This section searches 11 crystals that contain lithium for one whose elastic constant C33 is 71 GPa, within 5 GPa. Each candidate is calculated separately with PET-MAD-S 1.6 in UPET. Values of mean nearest-neighbour distance from earlier calculations are available for all candidates and are given below.

| candidate | structure | mean nearest-neighbour distance (Å) |
|---|---|---|
| Li2SiN2 | I4/mmm | 1.786 |
| Li8GeO6 | P6_3cm | 1.875 |
| RbLiAu2 | P4/mmm | 2.966 |
| LiCu2SbS4 | I-42m | 2.325 |
| LiAlCd2Se4 | I-42m | 2.484 |
| LiAl2Cu | P-3m1 | 2.473 |
| LiCuF2 | P6_3/mmc | 2.063 |
| Li2TiWO6 | P4/m | 1.985 |
| Li4MgHg2Ge | R3m | 2.766 |
| LiPbAs | P4_2/mmc | 2.627 |
| SrLi4Se2Cl2 | P4/mmm | 2.587 |

In selecting candidates, use was made of the observation that crystals that contain lithium with a larger mean nearest-neighbour distance mostly have a lower elastic constant C33, according to earlier results. The first calculation, for LiCu2SbS4, yields an elastic constant C33 of 81 GPa. The value exceeds the target. The next candidate therefore has a larger mean nearest-neighbour distance: LiAl2Cu, at 2.473 Å, which gives 73 GPa. As the result lies within the tolerance, the search ended with this crystal.